Which of 10 crystals of space group R-3m that contain sulfur has a longitudinal speed of sound of 9.6 km/s, to within 0.1 km/s? The longitudinal speed of sound is calculated with PET-OMAD-S in UPET 0.3.1, one candidate at a time.

The table lists the volume per atom for each candidate, taken from earlier calculations.

| candidate | volume per atom (Å³) |
|---|---|
| LuTlS2 | 23.8 |
| Mg8Te3Se4S | 21.9 |
| Al2CS | 12.0 |
| Ti3SiS8 | 18.4 |
| Pb2TeS | 29.4 |
| Sn2TeS | 27.1 |
| CsLuS2 | 26.9 |
| Cd2TeS | 23.2 |
| CsInS2 | 26.2 |
| Ge2TeS | 22.3 |

For crystals of space group R-3m that contain sulfur, earlier results link a larger volume per atom with a lower longitudinal speed of sound in most cases. That trend steers the choice of candidate.

Starting with Ti3SiS8, the result is 5.4 km/s.

That is too low, so next comes a crystal with a smaller volume per atom: Al2CS, at 12.0 Å³. It gives 9.6 km/s.

The crystal matches the target of 9.6 km/s, so no further crystals need checking.